Si4Ge3Sn5 (P3m1): strain along [1-100] under uniaxial stress required for a target volume per atom

For Si4Ge3Sn5 (P3m1), the strain along [1-100] under uniaxial stress giving a volume per atom of 26.057 Å³ within 0.030 Å³ is located with PBEsol calculations in GPAW. Computations were restricted to -4.5, -3, -1.5 and 0 %.

At 0 %, the first run yields 26.412 Å³. As stretching a crystal usually gives it more volume and the result so far is too high, the search moves to -1.5 %, giving 26.233 Å³. From a straight line through the last two results, the target lies at about -3.0 %. We run at -3 %, the nearest setting available, and obtain 26.059 Å³. This lies within tolerance, so the search stops after three runs.